The question is at which biaxial strain in the (001) plane the band gap of MgGa2O4 (spinel) reaches 4.712 eV, within 0.005 eV. Calculations with HSE06@PBE in GPAW 26.7.0 provide the answer. The crystal structures used in these calculations had previously been relaxed with PBE. Only the settings -2, -1, 0, +1 and +2 % can be examined, as the runs are restricted to these values.

The search begins at -2 %, where the value is 4.749 eV.

With the first run placed at one end of the range of settings and its result too high, the remaining candidates all lay on one side, and the following run, at 0 %, gave 4.699 eV.

As the target lies between the results for -2 % and 0 %, the intermediate setting -1 % was calculated, with the result 4.726 eV.

The search thus closes without a match. The results at -1 % and 0 % lie on either side of the target of 4.712 eV, with 0 % the nearer at 4.699 eV, but neither is within the tolerance. Joining the two results by a straight line puts the target at approximately -0.5 %.